**In search of the right biaxial strain in the (0001) plane: the density of states near the Fermi level of VWSe2S2 (P-6m2)**

The aim here is to find the biaxial strain in the (0001) plane at which VWSe2S2 (P-6m2) attains a density of states near the Fermi level of 0.553 states/eV per atom, to within 0.004 states/eV per atom. The answer comes from calculations with LDA, run in Quantum ESPRESSO. The geometries were not optimised in these calculations but taken from an earlier relaxation with PBE+D3(BJ). Calculations are available only at the following settings: -3, -2, -1 and 0 %.

The search begins at 0 %, where the result is 0.505 states/eV per atom.

With the extreme setting of the first run giving too low a result, every remaining candidate lay on a single side of it. Of these, -2 % was tried next, and the calculation returned 0.552 states/eV per atom. The value is acceptably close to 0.553 states/eV per atom, and no further runs are required.